Finding the pressure that gives Si5Ge2C5 (P3m1) a chosen density

For Si5Ge2C5 (P3m1), the density depends on the pressure. We look for the setting that gives 3.942 g/cm³, within 0.005 g/cm³, using r2SCAN+rVV10 in VASP. Runs can only be made at 0, 0.5, 1 and 2 GPa.

Our first run is at 0 GPa. It yields 3.835 g/cm³. Here the result is too low. Since pressure raises the density, we can tell where to look rather than guess. The next run uses 1 GPa, and it yields 3.883 g/cm³. Following the straight line through the last two runs leads to about 2.23 GPa. So the next run is at 2 GPa, which yields 3.941 g/cm³. The result lies within the tolerance, so no further runs are needed.

The table below lists every run described above, in the order in which it was made.

```
pressure (GPa)  density (g/cm³)
0                         3.835
1                         3.883
2                         3.941
```